**Finding the pressure that gives FeNiPt2 (P4/mmm) a desired lattice parameter a**

Here the question is at which pressure the lattice parameter a of FeNiPt2 (P4/mmm) comes to 3.864 Å (within 0.001 Å). Calculations with SevenNet-l3i5 in SevenNet provide the answer. Runs are available at 0, 1.5, 3 and 4.5 GPa and at no other settings.

At 0 GPa, the starting point, the result is 3.872 Å.

The value so far is too high. Since pressure usually shortens the lattice parameters, the next run moved to 3 GPa, which gave 3.857 Å.

Following a straight line through the two most recent runs, we expect the target around 1.6 GPa. At 1.5 GPa, the nearest available setting, we obtain 3.865 Å.

This meets the target of 3.864 Å within the tolerance, which concludes the search.